From a set of 12 crystals of space group Imm2, a crystal with a band gap of 0.36 eV, within 0.06 eV, is to be found. For this, TPSS calculations in VASP 6.6.1 are carried out on one candidate after another. The underlying structures are those obtained from an earlier relaxation with PBE. The mean atomic mass is already known for each candidate and is listed in the following table.

| candidate | mean atomic mass (u) |
|---|---|
| Nb2AsP | 72.93 |
| Sc2GeTe3Se | 89.19 |
| Al2Ga2InSb5 | 91.70 |
| Al2InAs2P | 58.27 |
| GaIn2SbAs2 | 95.16 |
| Na2LiAg2F5 | 36.37 |
| Ge5Sn | 80.31 |
| Al2GaAs2P | 50.75 |
| Al5SbAs3P | 51.24 |
| Al2Ga2InAs5 | 68.28 |
| Ga3Sb2As | 87.94 |
| Al2Ga2InP5 | 46.31 |

Earlier results for crystals of space group Imm2 show that those with a higher mean atomic mass mostly have a smaller band gap. This guides the choice of candidates.

1. The first candidate is Al2Ga2InSb5, with a calculated band gap of 0.29 eV.
2. Since the value falls short of the target, the next candidate should have a lower mean atomic mass. The calculation for Sc2GeTe3Se, whose mean atomic mass is 89.19 u, gives 0.33 eV.

This satisfies the tolerance, so the crystal is the one sought. The search required two runs in total.